The task is to find the strain along [001] under uniaxial stress at which the volume per atom of TiS2 (Fd-3m) reaches 18.449 Å³, within 0.008 Å³. Calculations with WC in SIESTA 5.4.2 answer it. Settings are fixed in advance. They are -2.4, -1.6, -0.8 and 0 %, and runs are possible at these only.

The opening run uses -2.4 %. It yields 18.404 Å³. So far the result is too low. Since stretching a crystal usually gives it more volume, the search moves to -1.6 %. That run gives 18.453 Å³. The result meets the target of 18.449 Å³ within the tolerance. The search stops after two runs. Interpolated between the runs, the value would be exactly 18.449 Å³ at about -1.665 %.